### Searching among crystals of the Cu3Au type for a crystal with a set shear modulus

Among 13 crystals of the Cu3Au type, I look for one whose shear modulus is 101.92 GPa within 4.00 GPa. Each candidate gets its own MACE-MPA-0 calculation in MACE.

For each candidate, the mean nearest-neighbour distance from earlier calculations is:

| candidate | mean nearest-neighbour distance (Å) |
|---|---|
| AuRh3 | 2.7681 |
| SrSn3 | 3.4481 |
| FePt3 | 2.7655 |
| VPt3 | 2.7748 |
| TaHg3 | 3.0585 |
| CoTc3 | 2.6726 |
| RhRu3 | 2.7082 |
| GaNi3 | 2.5320 |
| NiPt3 | 2.7448 |
| PtMo3 | 2.8085 |
| Rb3Sr | 4.8624 |
| AlPd3 | 2.7711 |
| InIr3 | 2.8161 |

The choice follows what earlier results show for crystals of the Cu3Au type, namely that the shear modulus tends to fall as the mean nearest-neighbour distance rises.

The first candidate is AuRh3, with a shear modulus of 89.79 GPa. That is too low, so I take a crystal with a smaller mean nearest-neighbour distance next: RhRu3, whose mean nearest-neighbour distance is 2.7082 Å. It gives 204.16 GPa. That is too high, so I take a crystal with a larger mean nearest-neighbour distance next: FePt3, whose mean nearest-neighbour distance is 2.7655 Å. It gives 99.54 GPa. The result lies within the tolerance, so this crystal is the one sought.